Which of 11 crystals of the Cu3Au type that contain palladium has a density of 9.380 g/cm³, within 0.200 g/cm³? The density is calculated for one candidate at a time with SevenNet-0 in SevenNet.

Known values of mean atomic mass for all candidates:

```
candidate	mean atomic mass (u)
Pd3Pt	128.6
Pd3Sn	109.5
PdPt3	172.9
LuPd3	123.6
ScPd3	91.1
Fe3Pd	68.5
FePd3	93.8
Co3Pd	70.8
MgPd3	85.9
LaPd3	114.5
NiPd3	94.5
```

Since earlier results for crystals of the Cu3Au type that contain palladium show a higher density mostly where the mean atomic mass is higher, the candidates are chosen with this in mind.

The first candidate is LuPd3, with a density of 12.014 g/cm³. Since the result is too high, the next candidate has a lower mean atomic mass. NiPd3, with 94.5 u, gives 10.900 g/cm³. Too high. Moving to a lower mean atomic mass, the next choice is MgPd3 (85.9 u), which yields 9.063 g/cm³. According to a straight line through the last two results, the target corresponds to a mean atomic mass near 87.4 u. ScPd3, whose mean atomic mass of 91.1 u is closest among those left, yields 9.348 g/cm³. With this crystal found, the search is complete after four runs.